Question: at which pressure does the lattice parameter a of In2TeS (Ima2) reach 6.7406 Å, within 0.0090 Å? Calculations with PBE in CP2K 2026.2 answer it. Runs are possible only at 0, 1, 2, 3 and 4 GPa.

We start at 1 GPa and get 6.8618 Å. Because pressure usually shortens the lattice parameters, a value that is too high calls for a step toward 2 GPa. That run yields 6.8126 Å.

A straight line through the last two runs reaches the target near 3.5 GPa. The nearest available setting is 3 GPa, which gives 6.7721 Å. The linear estimate from the last two runs is about 3.8 GPa. We run at 4 GPa, the closest available setting, and get 6.7392 Å. That is within the tolerance. The search ends after four runs.